**A target electronic permittivity among crystals with the wurtzite structure**

Which of 12 crystals with the wurtzite structure has an electronic permittivity of 9.093, within 0.200, is settled here by calculating the candidates one after another with PBE in VASP. The table below lists the band gap of each candidate, taken from earlier calculations.

```
candidate  band gap (eV)
SiC                2.303
BN                 5.211
ZnS                2.079
BeO                7.428
BeTe               2.231
AlN                4.026
BP                 1.064
BAs                1.145
LiI                4.384
LiBr               4.920
GeC                2.353
MgTe               2.365
```

Within crystals with the wurtzite structure, earlier results show that the electronic permittivity is mostly lower where the band gap is larger. This tendency guides the selection.

The first candidate is BeO, with an electronic permittivity of 3.095. With the value too low, MgTe follows, having a smaller band gap of 2.365 eV. It gives 5.481. The result is too low, so the next candidate should have a smaller band gap: BP, at 1.064 eV, which gives 9.131. The tolerance is satisfied, which identifies this crystal as the one the search was looking for.